The question here is which pressure gives AlAgS2 (I-42d) a volume per atom of 20.15 Å³, within 0.04 Å³. I calculated it with PBEsol in VASP. The only settings available for runs are 0, 1, 2 and 3 GPa.

At 0 GPa the result is 20.67 Å³. The result so far is too high. Since pressure lowers the volume per atom, I moved to 1 GPa, which gives 20.41 Å³. By a straight line through the two latest results the target lies at about 2.0 GPa. At 2 GPa, the closest available, I get 20.16 Å³. That is within the tolerance, so the search ends here.